Runs with rigid-ion Morse in LAMMPS are used to pin down the biaxial strain in the (001) plane at which the strain normal to the plane of GeO2 (P4_2/mnm) equals -0.5 %, to within 0.1 %. Runs can only be done at -1.6, -0.8, +0.8 and +1.6 %. Nothing in between is available.

First run at -0.8 %: 0.5 %. +1.6 % was chosen next because a crystal that is stretched in a plane usually gets thinner across it and the last value was too high. It comes out at -1.0 %.

Drawing a straight line through the last two points puts the target near +0.80 %. We run the nearest available setting, +0.8 %, and get -0.5 %. That meets the target: +0.8 %, with -0.5 %, after three runs in all.